The aim is to find the isotropic strain at which the pressure of GeSe (wurtzite) equals 8.7 GPa, within a tolerance of 0.6 GPa. The calculations use PBE in the unnamed code. The set of settings at which calculations were possible is limited to -5.48, -1.95, +0.38, +2.18, +3.5 and +3.72 %.

A first run is made at +3.72 %, giving -2.8 GPa. The search has so far produced a value that is too low. As compressing the lattice raises the pressure, the next run is made at +2.18 %, which returns -1.9 GPa. Since the last step fell short, the next run proceeds further in the same direction, to +0.38 %. It gives -0.4 GPa.

The change was in the right direction but insufficient. Continuing in the same direction, a calculation at -1.95 % gives 2.3 GPa. A straight line through the last two results reaches the target at about -7.47 %. The nearest available setting is -5.48 %, which gives 8.3 GPa. Since this agrees with the target of 8.7 GPa to within the tolerance, the search concludes after five runs.

The runs described above are collected in the following table, in the order in which they were carried out.

| strain (%) | pressure (GPa) |
|---|---|
| 3.72 | -2.8 |
| 2.18 | -1.9 |
| 0.38 | -0.4 |
| -1.95 | 2.3 |
| -5.48 | 8.3 |